## Matching a target volume per atom within a set of crystals that contain nickel

Which of 10 crystals that contain nickel has a volume per atom of 15.72 Å³, within 0.30 Å³? To find out, we calculate the volume per atom for one candidate after another with PBE+U in VASP.

The following table lists the mean atomic mass of all candidates, which is already available.

| candidate | mean atomic mass (u) |
|---|---|
| Lu2MnNiO6 (P2_1/c) | 55.96 |
| Cs2Ni2Bi2O7 (P-3m1) | 70.24 |
| CsNiAsO4 (Pna2_1) | 47.22 |
| CrNiO3 (R-3) | 31.74 |
| Na3CoNiO4 (Cmcm) | 27.84 |
| Co2NiAs2O8 (P2_1/c) | 34.95 |
| Cs2MnNi3F12 (R-3m) | 40.27 |
| Ba3NiRhO6 (R-3c) | 60.87 |
| LiZr2NiF11 (C2/m) | 30.47 |
| KZrNiF7 (Cmcm) | 32.20 |

To pick candidates, we rely on what earlier results for crystals that contain nickel show: those with a higher mean atomic mass mostly also have a larger volume per atom.

1. Starting with Na3CoNiO4, the volume per atom is 13.31 Å³.
2. Below target. The next choice is Cs2MnNi3F12, with a higher mean atomic mass of 40.27 u. Its result is 15.79 Å³.

With this result the search is complete, as this crystal is the one we set out to find.